Finding a target surface energy within films that contain strontium

Task: among 12 films that contain strontium, find one with a surface energy of 0.55 J/m², within 0.04 J/m². The surface energy is calculated one candidate at a time with rigid-ion Morse in LAMMPS.

For each candidate, earlier calculations have already given the mean nearest-neighbour distance:

\begin{tabular}{lrrr}
\hline
candidate & crystal structure & film & mean nearest-neighbour distance (Å) \\
\hline
Sr3Ca2O5(010) & C2/m & 3.5 Å & 2.35 \\
BaSrTiO4(100) & I4mm & 5.9 Å & 2.15 \\
SrCaTi2O6(100) & I-42m & 8.1 Å & 1.99 \\
BaSr4O5(010) & Immm & 10.4 Å & 2.58 \\
SrFeCuO3(010) & Amm2 & 7.9 Å & 1.94 \\
Sr2TiSnO6(100) & P4/mbm & 5.7 Å & 2.02 \\
Sr2ZrTiO6(100) & I4/m & 8.5 Å & 2.05 \\
SrCa4O5(010) & C2/m & 3.4 Å & 2.30 \\
Sr3Al2O6(101) & I4/mmm & 7.4 Å & 2.01 \\
SrO(110) & rock salt & 5.4 Å & 2.53 \\
SrCaO2(11-20) & P-6m2 & 6.8 Å & 2.34 \\
BaSrO2(110) & P4/mmm & 8.0 Å & 2.61 \\
\hline
\end{tabular}

Among films that contain strontium, those with a larger mean nearest-neighbour distance mostly have a lower surface energy, according to earlier results. The choice follows that.

Starting with Sr3Ca2O5(010) gives 1.11 J/m².

The last result is above the target, so the search moves to a larger mean nearest-neighbour distance. BaSrO2(110), with 2.61 Å, gives 0.54 J/m².

Done in two runs: this crystal is the one that was looked for.